Dependence of the lattice parameter a of NiWSi (Amm2) on pressure, with a search for a set value

For NiWSi (Amm2), the pressure is sought at which the lattice parameter a comes to 7.5476 Å, with a tolerance of 0.0050 Å. Each run uses PBEsol as implemented in VASP. The available runs are restricted to the settings 0, 3, 6 and 12 GPa.

Starting at 0 GPa, the calculation returns 7.5993 Å.

The last value was too high. Because pressure usually shortens the lattice parameters, the search continued at 6 GPa, where the value is 7.5492 Å.

This meets the target within the tolerance, and the search is concluded.